Strain along [11-20] under uniaxial stress as a route to a target minimum direct gap in WMoS4 (P-6m2)

At which strain along [11-20] under uniaxial stress does the minimum direct gap of WMoS4 (P-6m2) reach 1.420 eV, within 0.008 eV? Calculations with optB88-vdW in SIESTA answer this. Runs could be performed at -2, -1, 0, +1 and +2 % and at no other settings.

At 0 %, the first run yields 1.457 eV. Too high as it stands, the result leaves the direction open, so the next run is placed at -1 %. It gives 1.497 eV.

On a straight line through the two latest results, the target falls at about +0.9 %, and the run at +1 %, the nearest available setting, gives 1.418 eV. Since this is within the tolerance of the target value, the search was complete after three runs.